# Biaxial strain in the (001) plane needed for a chosen net spin moment per atom in MnCoNiPt (Pmmm)

Which biaxial strain in the (001) plane brings the net spin moment per atom of MnCoNiPt (Pmmm) to 1.50 μB within 0.01 μB? Runs with PBE in FLEUR answer this. We can only run the calculations at 0, +1.5, +3 and +4.5 %.

A first calculation at 0 % returns 1.38 μB.

After a first run at the end of the range that came out too low, only one direction is left. +1.5 % gives 1.45 μB.

A straight line through the last two runs reaches the target near +2.6 %. The closest available setting is +3 %, which gives 1.50 μB.

The value is close enough. The search ends after three runs.